The task is to identify which of 12 films with (11-20) faces has a surface energy within 0.10 J/m² of 0.65 J/m², calculating the surface energy with MACE-MPA-0 in MACE 0.3.16 for one candidate at a time.

Earlier calculations already provide the mean nearest-neighbour distance for each candidate. These values are:

\begin{tabular}{lrrr}
\hline
candidate & crystal structure & film & mean nearest-neighbour distance (Å) \\
\hline
AlGa2AsP2(11-20) & P3m1 & 3.9 Å & 2.34 \\
Al3SbAsP(11-20) & P3m1 & 4.1 Å & 2.41 \\
AlGaCu2O4(11-20) & P-3m1 & 7.4 Å & 1.86 \\
BaNa2S2(11-20) & P-3m1 & 9.1 Å & 2.84 \\
CoPtO2(11-20) & R-3m & 4.3 Å & 1.91 \\
GaAs(11-20) & wurtzite & 10.2 Å & 2.47 \\
ScZnInO4(11-20) & R3m & 5.1 Å & 2.00 \\
MoC(11-20) & WC type & 5.8 Å & 2.10 \\
Ti2CO(11-20) & R-3m & 7.5 Å & 2.06 \\
In3AsP2(11-20) & P3m1 & 8.4 Å & 2.56 \\
HfTiC2(11-20) & R-3m & 8.0 Å & 2.13 \\
AlGa2P3(11-20) & P3m1 & 3.9 Å & 2.31 \\
\hline
\end{tabular}

Within films with (11-20) faces, earlier results link a larger mean nearest-neighbour distance to a lower surface energy in most cases. Candidates are chosen with this in mind.

For HfTiC2(11-20), the first candidate, the surface energy comes out at 3.25 J/m². The result exceeds the target. Moving to a larger mean nearest-neighbour distance, we take In3AsP2(11-20) (2.56 Å), which gives 0.51 J/m². Joining the last two results by a straight line gives a mean nearest-neighbour distance of roughly 2.54 Å. Among those left, GaAs(11-20) is nearest at 2.47 Å. It yields 0.52 J/m². To bring the value up, AlGa2AsP2(11-20) is chosen for its smaller mean nearest-neighbour distance of 2.34 Å. It yields 0.65 J/m². This crystal fits the requirement within the tolerance, which completes the search after four runs.